The task is to find the strain along [0001] under uniaxial stress at which InP (wurtzite) has a band gap of 0.178 eV, within 0.020 eV. I use PBE in FLEUR for the calculations. For this exercise, runs are possible at 0, +1.5, +3 and +4.5 % only.

At 0 %, the first result is 0.516 eV. Because the first setting was already the last one available in its direction, a value that is too high leaves me with one side to search. I pick +1.5 % and obtain 0.410 eV. I fit a straight line to the last two runs and read off about +4.8 %. The run at +4.5 %, the nearest available setting, gives 0.179 eV. The result lies within the tolerance, so I am done after three runs.